### Finding the thickness of a film with (10-10) faces that gives LiBr (wurtzite) a chosen minimum direct gap

This section searches for the thickness of a film with (10-10) faces that brings the minimum direct gap of LiBr (wurtzite) to 5.335 eV, to within 0.030 eV, using PBEsol calculations in VASP. For this question the available settings are 3.6, 7.2, 10.7 and 14.3 Å. No other values can be computed.

At 7.2 Å, the first run yields 4.985 eV. The value is below the target, and a single run does not show which way to go. A second run at 14.3 Å gives 4.819 eV.

The value moved away from the target, so the search turns to 3.6 Å, on the other side, which gives 5.341 eV. The result lies within the tolerance, and the search stops here.